At which biaxial strain in the (0001) plane does Ge3Bi2O9 (P6_3/m) reach a density of 6.187 g/cm³, within 0.006 g/cm³? We determine this by PBEsol calculations with VASP. Each run must use one of the settings 0, +0.5, +1 and +1.5 %. Other settings are not available.

At 0 %, the first calculation gives 6.228 g/cm³. Known from physics: stretching a crystal usually lowers its density. With the current value too high, the search moves to +1 % and obtains 6.152 g/cm³. From a linear estimate through the two most recent runs, the target should lie at about +0.54 %. The next run is at +0.5 %, the nearest available setting, and gives 6.190 g/cm³. This lies within the tolerance around the target of 6.187 g/cm³, so the search ends after three runs.